**Screening crystals that contain calcium for a given volume per atom**

The aim is to find which of 12 crystals that contain calcium has a volume per atom of 14.800 Å³, within 0.600 Å³. The volume per atom is calculated with PBE in VASP 6.6.1, one candidate at a time.

The table lists each candidate together with its mean atomic mass, which is already known.

<table>
<tr><th>candidate</th><th>mean atomic mass (u)</th></tr>
<tr><td>Ca2Fe5B4 (Fmmm)</td><td>36.6</td></tr>
<tr><td>BaSrCaMgSi2O8 (P3m1)</td><td>33.8</td></tr>
<tr><td>CaZn2Sb2 (P-3m1)</td><td>82.9</td></tr>
<tr><td>CaZn2BiAs (P3m1)</td><td>90.9</td></tr>
<tr><td>CaMn2O4 (Fddd)</td><td>30.6</td></tr>
<tr><td>BaCaSeO (P4/mmm)</td><td>68.1</td></tr>
<tr><td>CaHoCo2Si4 (Immm)</td><td>54.4</td></tr>
<tr><td>CaLi3MnP3 (R-3)</td><td>26.1</td></tr>
<tr><td>CsCaCl3 (P6_3/mmc)</td><td>55.9</td></tr>
<tr><td>CaLa2MoO6 (R-3)</td><td>51.0</td></tr>
<tr><td>CaZr2PbO6 (Pmm2)</td><td>52.6</td></tr>
<tr><td>SrCaNb2O6 (P4/mmm)</td><td>41.0</td></tr>
</table>

Among crystals that contain calcium, a higher mean atomic mass has mostly gone with a larger volume per atom in earlier results, and the search makes use of this. The calculation for BaCaSeO, the first candidate, gives 25.562 Å³. Because the last result is too high, the search moves to a crystal with a lower mean atomic mass, namely SrCaNb2O6 (41.0 u). The result is 13.195 Å³. A straight line fitted to the previous two results reaches the target at a mean atomic mass of about 44.5 u. Of those not yet calculated, CaLa2MoO6 (51.0 u) comes nearest and yields 14.418 Å³. Since this result is within the tolerance of the target value, the search among the candidates is complete.